Among 14 crystals of space group Pmmn, I wanted to find one with a maximum zone-centre phonon frequency without LO shift of 686 cm⁻¹, allowing 20 cm⁻¹. Rather than calculating all of them, I computed the maximum zone-centre phonon frequency without LO shift with PET-MAD-S 1.6 in UPET for one candidate after another. I list here the mean atomic mass of the candidates, a quantity already available for all of them.

```
candidate  mean atomic mass (u)
AlAg                       67.4
ScTiN2                     30.2
ScInN2                     46.9
ZnPbS2                     84.2
HfTiC2                     62.6
CuAg2Sn                    99.5
TaNbN2                     75.5
RuB2                       40.9
Ag2BrF                     78.7
CaCdF4                     38.1
Ti2SiC                     34.0
Cu2AgSn                    88.4
Au3Pb                     199.5
Ta2SiC                    100.5
```

My choice is guided by earlier results for crystals of space group Pmmn, in which those with a higher mean atomic mass mostly show a lower maximum zone-centre phonon frequency without LO shift.

The search starts with RuB2. Its maximum zone-centre phonon frequency without LO shift is 802 cm⁻¹. Since the value exceeds the target, the next candidate should have a higher mean atomic mass. I chose HfTiC2 (62.6 u) and obtained 675 cm⁻¹. I stop here, since this crystal meets the target of 686 cm⁻¹.